Exercise: matching a Young's modulus within a set of crystals that contain nitrogen

Using tblite and GFN1-xTB, the Young's modulus of 10 crystals that contain nitrogen is calculated candidate by candidate until one reaches 100.88 GPa within 10.00 GPa.

Here are the candidates together with their volume per atom, taken from earlier calculations.

```
candidate   structure  volume per atom (Å³)
YGa6InN8        P-42m                  13.0
TiGa3N4         Pm-3m                  10.0
Ti3V2CN4         R-3m                   8.5
AlGa7As6N2         R3                  18.8
HfTi4N5          R-3m                   9.4
Si2PbN4           R3m                  10.8
Al4As2PN          I-4                  18.6
B3PN2            Imm2                   7.8
HfTi3CN3         P4mm                   9.7
B5P3N2           Imm2                   9.3
```

Among crystals that contain nitrogen, earlier results show that the Young's modulus is mostly lower where the volume per atom is larger. This rule guides the search. For Ti3V2CN4, the first candidate, the result is 291.75 GPa. Too high, then. Next is YGa6InN8, whose volume per atom of 13.0 Å³ is larger, and it yields 95.02 GPa. Since this crystal meets the target, the search is complete after two runs.